Which of these 13 crystals that contain carbon reaches a density of 1.74 g/cm³, to within 0.20 g/cm³? Candidates were calculated one by one, rVV10 in the unnamed code.

Mean atomic mass is available for all candidates beforehand:

```
candidate        structure  mean atomic mass (u)
C11F7                 C2/m                  14.7
SiPbTeC                R3m                  93.7
Sb2H2C9S2Cl2           P-1                  28.7
TaWCN                 Pmm2                  97.7
TiGeSnC                R3m                  62.8
Si6GeC5               P3m1                  25.1
NbV2CN2                 Pm                  39.1
ZnH10C10N2F4        P2_1/c                  11.1
CO2                   Pbcn                  14.7
Se2C             CdI2 type                  56.7
H2C9S2N2Cl2            P-1                  16.1
PbH22C16Br6N2F2        P-1                  19.7
SiSn4C3               Pmm2                  67.4
```

Among crystals that contain carbon, a higher mean atomic mass has mostly gone with a higher density in earlier results, so the search uses that.

First candidate: TaWCN, with a density of 14.74 g/cm³. Too high. Moving to a lower mean atomic mass, I ran ZnH10C10N2F4 (mean atomic mass 11.1 u) and got 1.92 g/cm³. This crystal meets the target within the tolerance. Total: two runs.